### Finding the thickness of a film with (010) faces that gives Zn2CdHgS4 (Cm) the electron affinity we want

Which thickness of a film with (010) faces gives Zn2CdHgS4 (Cm) an electron affinity of 4.178 eV, to within 0.020 eV? We find out by calculating with PBE+D3 in VASP 6.6.1. We take the crystal structures as relaxed beforehand with PBEsol, and compute everything here on top of them. Here the calculations cover 3.9, 5.9, 7.9 and 9.9 Å and no other settings.

Our first try is at 5.9 Å, and it comes out at 3.957 eV. That lands below the target. To see which way to go, we run a second time at 7.9 Å and get 4.137 eV.

We're heading the right way and need to go further, so we run 9.9 Å and get 4.179 eV. That is within the tolerance, so we stop here after three runs.